The question is which share of In replaced by Ga gives In2CdS4 (Ama2) a maximum zone-centre vibration frequency of 384.96 cm⁻¹, with a tolerance of 2.00 cm⁻¹. PET-MAD-S 1.6 calculations in UPET settle it. Only the settings 25, 50, 75 and 100 % are available for calculation, and no values in between can be run.

The first run, at 25 %, gives 341.05 cm⁻¹. The search began at the limit of the available settings, and the result there was too low. With only one direction left open, the next run took 50 % and returned 372.29 cm⁻¹.

Right direction, too small a step. The next run, at 100 %, gives 384.16 cm⁻¹. That result is within the tolerance, and the search stops after three runs.